**Finding the biaxial strain in its plane at which Sb2Te2Se (single layer) has a given maximum zone-centre phonon frequency without LO shift**

Find the biaxial strain in its plane for which the maximum zone-centre phonon frequency without LO shift of Sb2Te2Se (single layer) equals 181 cm⁻¹, within 1 cm⁻¹. The calculations use PBEsol and run in VASP 6.6.1. A calculation is possible at 0, +1.2, +2.4 and +3.6 %, but at no other setting.

The first run is at 0 %. It gives 186 cm⁻¹. Step 2. The value from the first run is too high. That run used an end setting, so all remaining settings lie on one side of it. We take +2.4 % next. The result is 175 cm⁻¹. The last two runs define a straight line. On it, the target lies at roughly +1.1 %. The closest setting we can use is +1.2 %, which gives 181 cm⁻¹. With 181 cm⁻¹, the run at +1.2 % meets the target. The search is over after three runs.

The next table sums up every run described above. The order is the order of the runs.

| strain (%) | max. phonon at Γ, no LO shift (cm⁻¹) |
|---|---|
| 0 | 186 |
| 2.4 | 175 |
| 1.2 | 181 |